## Crystals that contain mercury screened for mean nearest-neighbour distance

Target: a mean nearest-neighbour distance of 2.065 Å, within 0.030 Å. Candidates: 12 crystals that contain mercury. Method: PBE in VASP, one candidate per run. The following table lists the candidates with their mean atomic masses, which are known beforehand.

| candidate | mean atomic mass (u) |
|---|---|
| Hg2NF (R3m) | 108.55 |
| Fe3Ni4Hg (Pmmm) | 75.36 |
| Hg3S2Cl2 (I2_13) | 105.26 |
| Mn5HgTe6 (P3m1) | 103.41 |
| Zn2Cd2HgS5 (R3m) | 71.65 |
| MgCdHg2Te3S (Pmm2) | 119.09 |
| HgSb2O6 (P-31m) | 60.01 |
| HgSb3 (I4/mmm) | 141.47 |
| K2TiHgTe4 (I-42m) | 104.63 |
| ZnHgS2 (Cm) | 82.52 |
| GaHgO2 (Cmmm) | 75.58 |
| HgSbS2Cl (Pnma) | 84.38 |

Earlier results show that mean nearest-neighbour distances of crystals that contain mercury mostly rise with their mean atomic masses. The choice of candidates follows this.

The first candidate is Mn5HgTe6. Its mean nearest-neighbour distance comes out as 2.767 Å.

Too high. Moving to a lower mean atomic mass, the next run is HgSb2O6 (mean atomic mass 60.01 u), with a result of 2.069 Å.

This meets the target of 2.065 Å, so the search ends with this crystal after two runs.